Finding the pressure at which Ti2Pt3Ir3B2 (P4mm) reaches a target mean nearest-neighbour distance

To locate the pressure at which Ti2Pt3Ir3B2 (P4mm) attains a mean nearest-neighbour distance of 2.1960 Å within 0.0020 Å, we performed MACE-MPA-0 calculations in MACE 0.3.16 at several settings. Runs are available at 0, 3, 6 and 12 GPa and at no other setting.

At 0 GPa, the starting point of the search, the result is 2.1994 Å. As the current result is too high and pressure usually brings the atoms closer together, the search continues on the side this indicates, with 6 GPa. That run gives 2.1826 Å.

The target is enclosed by the values at 0 GPa and 6 GPa. A run at the intermediate setting 3 GPa gives 2.1914 Å. Between the neighbouring settings 0 GPa and 3 GPa the result passes the target of 2.1960 Å, but neither lies within the tolerance, so no setting is found. The nearest is 0 GPa, which gives 2.1994 Å. A linear interpolation between the two results reaches the target at roughly 1.3 GPa.